## Biaxial strain in the (110) plane required for a target density in K2HF (P4/mmm)

This search finds the biaxial strain in the (110) plane for which K2HF (P4/mmm) reaches a density of 1.988 g/cm³, with a tolerance of 0.005 g/cm³. Runs use PBEsol in VASP. Calculations can be set up at 0, +1, +2 and +3 % and at no other settings.

A first calculation at 0 % yields 2.050 g/cm³.

The value is too high. Since stretching a crystal usually lowers its density, the next run uses +2 %, which gives 1.987 g/cm³. That meets the target within the tolerance. The search stops here after two runs.